Using PBEsol in the unnamed plane-wave code, we determine at which pressure the lattice parameter a of Al2InAs2P (I-4m2) comes to 4.042 Å, within 0.002 Å. For this question, results exist at 0, 0.5, 1 and 2 GPa only.

The first run, at 0 GPa, gives 4.058 Å. The value so far is too high. Since pressure usually shortens the lattice parameters, the next setting to try is 0.5 GPa, which gives 4.049 Å. A straight line through the last two runs reaches the target at about 0.89 GPa. The nearest available setting is 1 GPa, which gives 4.041 Å. This meets the target within the tolerance, and the search stops after three runs.